**Finding the biaxial strain in the (0001) plane that gives NiAs (NiAs type) a target density of states near the Fermi level**

This workflow looks for the biaxial strain in the (0001) plane that brings the density of states near the Fermi level of NiAs (NiAs type) to 0.495 states/eV per atom, with a tolerance of 0.004 states/eV per atom. The calculations use r2SCAN in the unnamed code. Calculations are possible at -2, -1, 0, +1 and +2 %. Settings in between these values are not covered.

Starting at -2 %, the calculation returns 0.472 states/eV per atom. The first run used the setting at one end of the available range, and its result was too low. Only settings on one side of it remain, so the next run uses 0 %, which gives 0.494 states/eV per atom. The search is complete after two runs, because this value is within the tolerance.